Screening crystals that contain gallium by band gap

The target was a band gap of 1.7 eV, within 0.1 eV, among 12 crystals that contain gallium. Calculations used rSCAN in VASP, one candidate at a time. All structures were taken from prior relaxations with PBEsol.

For all candidates, the mean atomic mass was known beforehand:

```
candidate	mean atomic mass (u)
La2ScGaO6 (Fm-3m)	48.8
Ga5InSb3As3 (Cm)	87.8
YSc3GaN5 (Cm)	36.4
Al2GaIn9N12 (P31m)	55.2
AlGaSbAs (R3m)	73.3
GaInAsN (P3m1)	68.4
Ga5InN6 (Cm)	45.6
AlGaCoPd (P4mm)	65.5
GaAuO2 (P6_3/mmc)	74.7
Ga2O3 (C2/m)	37.5
AlGa3In2As6 (Cm)	76.3
GaC2N (P222_1)	26.9
```

The search drew on earlier results for crystals that contain gallium, in which a higher mean atomic mass mostly coincided with a smaller band gap.

The first calculation, for AlGaSbAs, returned 0.0 eV.

Since the value fell short of the target, Ga5InN6 was chosen for its lower mean atomic mass of 45.6 u. Its result was 1.7 eV.

With this result inside the tolerance, the crystal was identified and no further candidates were examined. The search used two runs.